At what pressure does the lattice parameter a of In3Sb2P (I4/mmm) reach 4.1248 Å, within 0.0030 Å? Calculations with r2SCAN in VASP answer this question. The settings open to calculation are 0, 1, 2 and 3 GPa.

Starting at 0 GPa, we obtain 4.1852 Å.

The value so far is too high. It is known that pressure usually shortens the lattice parameters. The next setting is therefore 1 GPa, on the side this points to. It gives 4.1632 Å.

A linear estimate from the last two runs puts the target near 2.7 GPa. We run at 3 GPa, the closest available setting, and obtain 4.1235 Å.

This meets the target of 4.1248 Å within the tolerance. The search stops after three runs.